**A search among crystals that contain gallium for a given formation energy**

This search looks among 9 crystals that contain gallium for one with a formation energy of -0.286 eV/atom, within 0.060 eV/atom. Candidates are calculated one by one with MACE-MPA-0 in MACE. Earlier calculations give the volume per atom of each candidate. The table lists these values.

```
candidate          volume per atom (Å³)
GaIn2BiO6 (R3)                   13.048
GaInO2 (P6_3/mmc)                13.399
AlGa2As2P (P3m1)                 22.562
Ga6AsP2N3 (P3m1)                 16.497
AlGa4P5 (I-4)                    20.871
GaIn2P3 (I-4m2)                  24.726
AlGaIn4Sb6 (Pm)                  33.901
GaIn3As4 (Pmm2)                  28.232
GaIn3Sb3P (Cm)                   32.025
```

We choose candidates using a trend in earlier results for crystals that contain gallium. In these, the formation energy is mostly higher when the volume per atom is larger.

1. The search begins with AlGa2As2P. Its formation energy is -0.428 eV/atom.
2. This is under the target. Next is GaIn2P3, with a larger volume per atom of 24.726 Å³. The result is -0.279 eV/atom.

The value fits the target within the tolerance. The search ends after two runs.